## Which share of Ge replaced by Hf puts the lattice parameter a of Si3Ge3N8 (Pm) where we want it

The question is at which share of Ge replaced by Hf the lattice parameter a of Si3Ge3N8 (Pm) reaches 8.53 Å, within 0.04 Å. I answered it with PET-OMat-S calculations in UPET 0.3.1. For this one, runs can be done at 0, 33.3, 66.7 and 100 % and nowhere in between.

The run at 100 % is the starting point, and it yields 8.64 Å.
Too high on the first try, and that try was already at one end of the range. So the remaining candidates all lie on one side, and the next run uses 33.3 %, giving 8.00 Å.
The results at 33.3 % and 100 % fall on either side of the target. A run at 66.7 %, between the two, gives 8.55 Å.
That is within the tolerance, so the search stops here.

Below is a summary of every calculation mentioned above, listed in the order it was done.

| share replaced (%) | a (Å) |
|---|---|
| 100 | 8.64 |
| 33.3 | 8.00 |
| 66.7 | 8.55 |